## Which of the films with (001) faces that contain palladium comes closest to a target surface energy?

Problem: among 13 films with (001) faces that contain palladium, find one with a surface energy within 0.02 J/m² of 1.52 J/m². Method: EAM, in LAMMPS, calculating one candidate after another. We start from known values. The mean nearest-neighbour distance of each candidate has been calculated before, and the table shows the results.

| candidate | crystal structure | film | mean nearest-neighbour distance (Å) |
|---|---|---|---|
| Ni3Pd2(001) | C2/m | 10.9 Å | 2.51 |
| NiPd(001) | Pmmn | 16.2 Å | 2.55 |
| Ag2Pd(001) | Immm | 17.3 Å | 2.80 |
| Pd3Pt2(001) | Immm | 20.9 Å | 2.71 |
| FeCo2Pd2(001) | C2/m | 10.4 Å | 2.51 |
| AuPd(001) | P2/m | 18.4 Å | 2.78 |
| Pd2Pt(001) | I4/mmm | 11.9 Å | 2.73 |
| AuPd2(001) | Cmcm | 7.9 Å | 2.73 |
| Ni2Pd(001) | C2/c | 10.5 Å | 2.54 |
| Au2Pd(001) | Cmcm | 10.3 Å | 2.77 |
| Au4Pd(001) | C2/m | 12.0 Å | 2.76 |
| NiPd3(001) | C2/c | 4.4 Å | 2.59 |
| Fe2CoPd(001) | Cmcm | 8.1 Å | 2.47 |

We can be guided by a trend seen before in films with (001) faces that contain palladium: those with a larger mean nearest-neighbour distance mostly have a lower surface energy.

The first candidate is AuPd(001), and its surface energy comes out as 1.18 J/m².

The value falls short, which points to a crystal with a smaller mean nearest-neighbour distance. For NiPd3(001) (mean nearest-neighbour distance 2.59 Å) the calculation yields 1.53 J/m².

This is the crystal we were looking for, so the search ends after two runs.